I search for the biaxial strain in the (001) plane at which the in-plane stress of BP (zinc blende) comes to 4.722 GPa, accepting a deviation of 0.600 GPa. Each run is a MACE-MPA-0 calculation in MACE 0.3.16. Only the following settings can be computed: -3, -1.5, +1.5 and +3 %.

I start at +1.5 %, which gives 2.941 GPa. +3 % is the next setting I try, because the value is too low and more stretching needs more tensile stress. It yields 5.922 GPa. No setting meets the tolerance. +1.5 % and +3 % are neighbours and bracket the target of 4.722 GPa, yet both miss it. I take +3 % as the closest, with 5.922 GPa, and note that linear interpolation puts the target at about +2.4 %.